Target: change in volume per atom of SiSn3O8 (Cmmm) at -2.23 % ± 0.30 %. Variable: pressure. Method PBE, program GPAW. Runs are available only at 5, 10, 15 and 20 GPa.

Run 1, at 20 GPa: -8.08 %. Result of the first run is below the target. That run already sat at the limit of the range, so the search can only move one way. 10 GPa gives -4.54 %. Estimate by straight line: 3.5 GPa. Next run at 5 GPa: -2.43 %. The result is close enough to -2.23 %. Search ends.